We want to find the strain along [100] under uniaxial stress at which SiGeO4 (Cmmm) has a volume per atom of 8.91 Å³, give or take 0.01 Å³. To get there we run rigid-ion Morse calculations in LAMMPS. The settings we can run are -2, -1, 0, +1 and +2 %, and those are the only ones available to us.

The first run is at 0 %, and it gives 8.87 Å³.

The result is too low. It helps to recall that stretching a crystal usually gives it more volume. Following that, we try +1 %, which gives 8.91 Å³.

That is within the tolerance of the target, so the search ends here.